Which of 14 crystals of space group P3m1 that contain sulfur has a density of 6.4 g/cm³, within 0.2 g/cm³? Candidates are calculated one by one, using PBEsol in Quantum ESPRESSO.

Known values of mean atomic mass for the candidates are as follows.

| candidate | mean atomic mass (u) |
|---|---|
| CaZn2Cd3S6 | 58.4 |
| TiWSeS | 85.7 |
| Mn2SeS | 55.2 |
| CdSnPbS3 | 89.1 |
| Cd3Te2S | 104.1 |
| Mn2FeSe2S | 59.3 |
| GaCuSO | 45.3 |
| Mg3CdSeS3 | 45.1 |
| Zn2BeS3 | 39.3 |
| Zn2CdSeS2 | 64.4 |
| Zn2SO | 44.7 |
| Mg3Te2S | 60.0 |
| Be3CdSeS3 | 39.3 |
| Hg4Se3S | 133.9 |

Earlier results for crystals of space group P3m1 that contain sulfur show that those with a higher mean atomic mass mostly have a higher density. This guides the choice of candidates. First candidate: CaZn2Cd3S6, giving a density of 4.1 g/cm³. This is below the target, so a crystal with a higher mean atomic mass was chosen next: CdSnPbS3, whose mean atomic mass is 89.1 u. It gives 6.5 g/cm³. This crystal meets the requirement, and no further candidates need checking.